Among 14 crystals that contain oxygen, we search for one with a longitudinal speed of sound of 6.042 km/s within 0.200 km/s, calculating each candidate separately with MACE-MPA-0 in MACE.

The mean atomic mass is already known for each candidate and is listed in the table below.

```
candidate,structure,mean atomic mass (u)
Al2InCuO4,P-6m2,37.04
MoTeO6,P4mm,39.94
LaTaGe2O8,I-4m2,49.43
Sr2TiSnO6,P4/mmm,43.78
Sc2GaIn3Cu6O12,P-31m,44.89
ZrHfCO,R3m,74.43
Al4GaCuO8,F-43m,26.37
BaEuO2,P4/mmm,80.32
Mg2Al3GaO8,C2/m,23.38
MgZn2Cd3O6,P31m,49.02
Ti2SnPb3O9,P4mm,65.34
MgGe2SnO7,C2,36.39
WSnO5,Pmn2_1,54.65
TiTaPb2O6,P4/mmm,73.92
```

The next candidate was chosen using a trend from earlier results for crystals that contain oxygen: a higher mean atomic mass mostly goes with a lower longitudinal speed of sound.

For the first candidate, TiTaPb2O6, the result is 5.217 km/s. This is too low, so a crystal with a lower mean atomic mass is next: Ti2SnPb3O9, whose mean atomic mass is 65.34 u. It gives 3.927 km/s. The result of Ti2SnPb3O9 goes against the rule of thumb and lies further from the target, so the mean atomic mass does not explain everything. The search continues. Since the value is too low, the next candidate is MoTeO6, with a lower mean atomic mass of 39.94 u. Its result is 7.586 km/s. A straight line through the last two results suggests a mean atomic mass near 50.66 u. Of those remaining, LaTaGe2O8 (49.43 u) is closest, and it gives 6.354 km/s. This is too high, so a crystal with a higher mean atomic mass is next: WSnO5, whose mean atomic mass is 54.65 u. It gives 6.137 km/s. The result matches the target of 6.042 km/s within the tolerance, so this crystal is the one sought.